This search covers 10 crystals of space group R3m that contain phosphorus. The target is a band gap of 0.63 eV, within 0.04 eV. We run PBE+D3(BJ) in CP2K for one candidate at a time. Earlier calculations give the volume per atom of each candidate. The table lists them.

```
candidate   volume per atom (Å³)
AlGaIn2P4                   23.0
AlGa2In2P5                  22.5
In5Sb2As2P                  30.8
Al2GaInP4                   21.6
Ga3InP4                     21.7
CdSnBiP                     31.2
CdSnAsP                     27.3
Ga2AsP                      21.6
Cd2PCl                      27.9
AlBPN                       11.4
```

Among crystals of space group R3m that contain phosphorus, the band gap is mostly smaller where the volume per atom is larger. This is known from earlier results. We choose candidates with it in mind. First we calculate In5Sb2As2P. Its band gap is 0.00 eV. The value is below the target. So the next crystal should have a smaller volume per atom. AlGaIn2P4 has 23.0 Å³, and it gives 0.83 eV. This is too high. So we pick a crystal with a larger volume per atom: CdSnAsP, with 27.3 Å³. It gives 0.00 eV. After three runs, no crystal was found. The results point to a volume per atom from 23.0 Å³ to 27.3 Å³. None of the remaining candidates falls in this window. AlGaIn2P4 came closest, at 0.83 eV.